For GaAs (zinc blende), I searched for the thickness of a film with (110) faces that gives an ionisation energy of 5.008 eV within 0.006 eV, using PBEsol in VASP. The setting can only take the values 6, 10.1, 14.1 and 18.1 Å.

A first run at 18.1 Å yields 4.896 eV. Too low at the extreme setting means the remaining settings are all on one side. The next run uses 14.1 Å and returns 4.905 eV. Right direction, too short. Going further, to 10.1 Å, gives 4.928 eV. The change was in the right direction but too small. A run at 6 Å gives 5.009 eV. This meets the target within the tolerance. Total: four runs.